Band gap of Sc2Ge2Te5 (P-3m1) as a function of pressure

This experiment determines, with PBEsol0 in VASP 6.6.1, the pressure at which Sc2Ge2Te5 (P-3m1) has a band gap within 0.030 eV of 1.085 eV. The structures used here come from an earlier relaxation carried out with rev-vdW-DF2. No setting other than 0, 2, 4, 6 and 8 GPa can be used in the runs.

The first run is made at 0 GPa and gives 1.659 eV. The first run used an end setting of the range and its result was too high, so only settings on one side remain. The next is 4 GPa, which gives 1.294 eV. A straight line through the last two runs reaches the target at about 6.3 GPa. The nearest available setting is 6 GPa, which gives 1.139 eV. Not far enough yet. The next setting, 8 GPa, lies further in the same direction and returns 0.986 eV. The search ends without a match. Settings 6 GPa and 8 GPa are adjacent, and their results bracket the target of 1.085 eV, yet both fall outside the tolerance. The closest is 6 GPa, giving 1.139 eV. Linear interpolation between them places the target at about 6.7 GPa.